# A crystal with a target bulk modulus among crystals that contain lithium

The question is which of 11 crystals that contain lithium has a bulk modulus within 2 GPa of 64 GPa. Calculations with MACE-MPA-0 in MACE are made for one candidate after another. For each candidate, the formation energy is available from earlier calculations. The table that follows gives these values.

| candidate | structure | formation energy (eV/atom) |
|---|---|---|
| KLiNb2O6 | R3 | −2.60 |
| Li9Si4 | P6_3/mmc | −0.25 |
| Li2CdSiS4 | I-4 | −0.98 |
| Li6SbAs | Amm2 | −0.66 |
| LiLa3Au2O6 | C2/m | −2.54 |
| NaLiAg8Cl10 | P-1 | −0.80 |
| Li2Ta2PbO7 | I4/mmm | −2.59 |
| RbLiBi2O6 | R3 | −1.21 |
| Li2BiAsO6 | R3 | −1.52 |
| Li6PtPb2 | P-62m | −0.32 |
| Li2HgSiSe4 | I-42m | −0.72 |

The choice of candidates rests on earlier results for crystals that contain lithium. In these, the bulk modulus is mostly lower where the formation energy is higher.

1. Li2Ta2PbO7 is calculated first. The result is 114 GPa.
2. Since the result lies above the target, a crystal with a higher formation energy is taken next: Li2CdSiS4, at −0.98 eV/atom, which gives 39 GPa.
3. A straight line through the last two points indicates a formation energy of about −1.52 eV/atom, and Li2BiAsO6, whose formation energy of −1.52 eV/atom is the nearest among the rest, returns 65 GPa.

This crystal is therefore the one that was sought.